Calculations with GFN1-xTB, run in tblite, were used to find the biaxial strain in the (0001) plane that brings the mean nearest-neighbour distance of Ga3AlAs4 (P3m1) to 2.481 Å, allowing a deviation of 0.001 Å. Calculations for this entry are available only at 0, +0.5, +1 and +1.5 %.

The opening run is made at 0 % and comes out at 2.468 Å. Given that stretching a crystal usually moves its atoms apart, a result that is too low calls for a move toward +1 %. The run there gives 2.480 Å. The value is close enough to the target of 2.481 Å, which ends the search after two runs.